## Finding the biaxial strain in the (0001) plane that sets the strain normal to the plane of CdGeO3 (R-3c)

Worked exercise: using PBEsol in GPAW, determine the biaxial strain in the (0001) plane for which the strain normal to the plane of CdGeO3 (R-3c) equals -0.72 % to within 0.10 %. Runs are available at -2, -1, +1 and +2 % only, so the answer must be sought among these settings.

The opening run is made at -1 %, and it returns 0.75 %. Our value is too high at this stage. Since a crystal that is stretched in a plane usually gets thinner across it, the next setting to try is +2 %, and it gives -1.40 %. A linear estimate from the last two runs puts the target at roughly +1.1 %. The nearest setting we can use is +1 %, and there the result is -0.71 %. The value is now close enough to -0.72 %, and no further runs are needed.